At which pressure does the change in volume per atom of ZrSnS4 (P2/m) reach -4.9 %, within 0.2 %? This is answered with PBE+D3(BJ) calculations in VASP. Possible runs are restricted to the settings 0.5, 1, 1.5 and 2 GPa.

Run 1 is at 1.5 GPa. It gives -3.9 %. That is higher than wanted, but from one run the direction is unclear. A run at 1 GPa gives -2.8 %. The linear estimate from the last two runs is about 1.95 GPa. The nearest setting that can be used is 2 GPa. It gives -5.0 %. Since this lies within the tolerance, the setting is accepted and the search ends.

All runs from this search are collected below in the order they were carried out.

```
pressure (GPa)	change in volume (%)
1.5	-3.9
1	-2.8
2	-5.0
```